Finding the strain along [100] under uniaxial stress that gives Li4PbSe2I2 (P4/mmm) a chosen minimum direct gap

Let's find the strain along [100] under uniaxial stress at which the minimum direct gap of Li4PbSe2I2 (P4/mmm) hits 0.76 eV, within 0.01 eV. We use GPAW 26.7.0 with LDA for each run. We took the structures as relaxed with PBE and did not relax them again. Keep in mind that runs are possible only at 0, +1.2, +2.4 and +3.6 %, and at no other setting.

The first run is at +1.2 %, and it gives 0.71 eV. The result is too low, and we need a second point to know which way to move. At +3.6 % we get 0.63 eV. The linear estimate from the last two runs is about -0.3 %. We take 0 %, the nearest setting we have, which gives 0.76 eV. So 0 % does it, with 0.76 eV. We got there in three runs.